Calculations with MACE-MPA-0 in MACE 0.3.16 are used to find the pressure that brings the density of Sr2HfSnO6 (C2/m) to 7.194 g/cm³, within 0.020 g/cm³. Calculations can be done at 0, 4, 8 and 12 GPa and at no other setting.

Starting at 12 GPa, the result is 7.342 g/cm³. It is known that pressure raises the density. With the current value too high, the search continues at 8 GPa, which yields 7.193 g/cm³. This agrees with 7.194 g/cm³ to within the tolerance, and the search is complete.